**Target density within a set of crystals that contain silicon**

Using GFN1-xTB in tblite 0.8.0, we calculate the density of 12 crystals that contain silicon one by one until one reaches 5.451 g/cm³ within 0.080 g/cm³.

The mean atomic mass of each candidate is already known:

| candidate | structure | mean atomic mass (u) |
|---|---|---|
| TaSi4Ge3C2 | R3m | 53.52 |
| ZrSi4GeN8 | Pm | 27.73 |
| Si6GeSn3 | R3m | 59.73 |
| Si4SnC5 | I-4m2 | 29.11 |
| SiGe2Sn | I2_12_12_1 | 73.01 |
| SiGe | Pm | 50.36 |
| SiSn7 | P3m1 | 107.38 |
| Si2Ge3Sn7 | P3m1 | 92.09 |
| Si3SnC4 | P-43m | 31.38 |
| VSi5C6 | P-4m2 | 21.95 |
| Si3Ge2PbC6 | P31m | 42.40 |
| TiSi2N4 | R3m | 22.87 |

Earlier results show that for crystals that contain silicon the mean atomic mass and the density mostly rise together: a higher mean atomic mass, a higher density. The choice follows this rule.

We start with ZrSi4GeN8. Its density comes out as 3.848 g/cm³.

This is too low, so next is a crystal with a higher mean atomic mass: SiGe2Sn, with 73.01 u. It gives 4.771 g/cm³.

A linear estimate from the last two results places the target near a mean atomic mass of 106.37 u. The closest remaining candidate is SiSn7, at 107.38 u, which gives 5.473 g/cm³.

That matches the target of 5.451 g/cm³, so this crystal is the one sought. The search ends after three runs.